**Share of Nb replaced by Ta and the lattice parameter c of NbW (Amm2)**

This section asks one question. What share of Nb replaced by Ta gives NbW (Amm2) a lattice parameter c of 7.0574 Å, within 0.0020 Å? Runs with PBE in Quantum ESPRESSO settle it. We can compute results at 0, 16.7, 66.7, 83.3 and 100 %, and at no other setting.

First, a run at 100 %. It gives 7.0342 Å.
The search started from an extreme setting. That run gave a value that was too low. All remaining settings therefore lie on one side. The next choice was 83.3 %, which gave 7.0418 Å.
The last two runs suggest, on a straight line, about 49 %. So the next run is at 66.7 %, the nearest setting. It gives 7.0504 Å.
This moved toward the target, but not far enough. We go further, to 16.7 %. The result is 7.0580 Å.
The value falls within the tolerance. The search took four runs in all.

The following table gives every run, in the order of calculation.

| share replaced (%) | c (Å) |
|---|---|
| 100 | 7.0342 |
| 83.3 | 7.0418 |
| 66.7 | 7.0504 |
| 16.7 | 7.0580 |